### Search among crystals of three elements for a set longitudinal speed of sound

Which of 11 crystals of three elements has a longitudinal speed of sound of 3.0 km/s, within 0.3 km/s? We calculate the longitudinal speed of sound one candidate at a time with r2SCAN in the unnamed plane-wave code. Earlier calculations already provide the mean nearest-neighbour distance for every candidate, listed here.

| candidate | structure | mean nearest-neighbour distance (Å) |
|---|---|---|
| InAu2Sn | P-6m2 | 2.8304 |
| LuIn3C3 | P6_3/mmc | 2.3012 |
| Sc2AlN3 | I4/mmm | 2.0862 |
| SrGeO3 | cubic perovskite | 2.0590 |
| Al3AsN2 | I-4m2 | 2.0202 |
| GaIn6As7 | R3 | 2.5769 |
| In4Bi3As | P-43m | 2.7853 |
| WMoN2 | P-6m2 | 2.1687 |
| Mg3CdS4 | P-43m | 2.4638 |
| Zn2CdO3 | Cmc2_1 | 2.0051 |
| Si4GeC5 | P3m1 | 1.8934 |

Earlier results for crystals of three elements show that those with a larger mean nearest-neighbour distance mostly have a lower longitudinal speed of sound. This guides the choice of candidates.

The first result, for SrGeO3, is 7.7 km/s.

To bring the value down, the next candidate has a larger mean nearest-neighbour distance. This is GaIn6As7 at 2.5769 Å, giving 4.3 km/s.

Linear estimate from the last two results: a mean nearest-neighbour distance of about 2.7749 Å. The nearest remaining candidate, In4Bi3As at 2.7853 Å, gives 3.1 km/s.

This crystal falls within the tolerance and is therefore the match. The search took three runs.